### Selecting a crystal from crystals that contain iodine by its maximum zone-centre phonon frequency without LO shift

The target is a maximum zone-centre phonon frequency without LO shift of 266 cm⁻¹, within 30 cm⁻¹, and the candidates are 12 crystals that contain iodine. Calculations with SevenNet-0 in SevenNet are run for one candidate after another. For each candidate, the mean nearest-neighbour distance is already known from previous calculations and is listed below.

| candidate | mean nearest-neighbour distance (Å) |
|---|---|
| CoPtAsI (P3m1) | 2.530 |
| BaPbI2F2 (R-3m) | 3.004 |
| Au2IO3 (R-3m) | 2.225 |
| Sr2I2O (Cmmm) | 2.910 |
| NaIF2 (R-3m) | 2.115 |
| Na2PIO8 (P3) | 1.764 |
| PdPtPI (P3m1) | 2.576 |
| CsRbPdIBr5 (Imm2) | 2.833 |
| PdPtSbI (P3m1) | 2.773 |
| PdPtAsI (P3m1) | 2.663 |
| NaZnHI2 (Pmmm) | 2.594 |
| Bi4AsTe4I (C2/m) | 3.086 |

Earlier results for crystals that contain iodine show that those with a larger mean nearest-neighbour distance mostly have a lower maximum zone-centre phonon frequency without LO shift. The next candidate is chosen with this in mind.

The search begins with NaIF2, which gives 401 cm⁻¹. The result is above the target. The search therefore moves to a crystal with a larger mean nearest-neighbour distance, CoPtAsI (2.530 Å), which gives 264 cm⁻¹. That meets the target of 266 cm⁻¹ within the tolerance, and the search stops after two runs.